Screening crystals that contain aluminium by band gap

Which of 8 crystals that contain aluminium has a band gap of 3.5 eV, within 0.1 eV? Candidates are calculated one by one with rSCAN in VASP 6.6.1. Before this step, each structure was relaxed with HSE06. Candidates with their known mean atomic mass:

```
candidate            mean atomic mass (u)
LuYAl2O6 (P4/mmm)                    41.4
Al2Ag2TeSe3 (C2)                     79.3
LuAl2BiO6 (P4/mmm)                   53.4
AlGa2Cd3Sb3Te3 (Cm)                 104.3
ZnAl4As4Se (R3m)                     55.2
AlCdSbTe (R3m)                       97.2
Al2GaCd3Sb3Te3 (Cm)                 100.7
LaLuAl2O6 (P4/mmm)                   46.4
```

Earlier results for crystals that contain aluminium show that a higher mean atomic mass mostly comes with a smaller band gap. This guides the choice of candidate.

1. Starting point LaLuAl2O6, result 3.8 eV.
2. Result too high. Next candidate LuAl2BiO6, mean atomic mass 53.4 u, higher than before. Result 3.4 eV.

This crystal meets the target within tolerance. The search stops here.